## Screening crystals that contain zinc for a target effective electron mass

Which of 9 crystals that contain zinc has an effective electron mass of 0.200 mₑ, within 0.010 mₑ? The candidates were calculated one at a time with PBEsol in SIESTA 5.4.2 to answer this. Known from earlier work, the band gap of each candidate appears in the table below.

```json
[
  {"candidate": "KZnSb", "structure": "P6_3mc", "band gap (eV)": 0.424},
  {"candidate": "Mg2Zn5CdSe8", "structure": "R3m", "band gap (eV)": 1.089},
  {"candidate": "Zn3CdSe4", "structure": "R3m", "band gap (eV)": 0.906},
  {"candidate": "ZnAl2S4", "structure": "spinel", "band gap (eV)": 2.412},
  {"candidate": "CaZnCdO3", "structure": "P3m1", "band gap (eV)": 0.637},
  {"candidate": "Mg2Zn3O5", "structure": "Imm2", "band gap (eV)": 1.669},
  {"candidate": "MgZnAl4S8", "structure": "F-43m", "band gap (eV)": 2.425},
  {"candidate": "Zn3CdSe2S2", "structure": "P3m1", "band gap (eV)": 1.483},
  {"candidate": "Zr2ZnPbS6", "structure": "Pmm2", "band gap (eV)": 1.242}
]
```

The choice of candidates was guided by a trend seen earlier for crystals that contain zinc: where the band gap is larger, the effective electron mass is mostly larger as well.

1. The first calculation, for Zn3CdSe2S2, gives an effective electron mass of 0.125 mₑ.
2. The value is too low, which points to a crystal with a larger band gap, and ZnAl2S4, whose band gap is 2.412 eV, yields 0.395 mₑ.
3. A straight line through the last two results puts the target at a band gap of about 1.741 eV. Of the candidates left, Mg2Zn3O5 comes nearest, at 1.669 eV, and it gives 0.236 mₑ.

After three runs, the search closes without finding the crystal. The rule that guided it, applied to the values obtained, calls for a band gap from 1.483 eV to 1.669 eV, but no remaining candidate has a band gap in that range. The closest value came from Mg2Zn3O5, which gave 0.236 mₑ.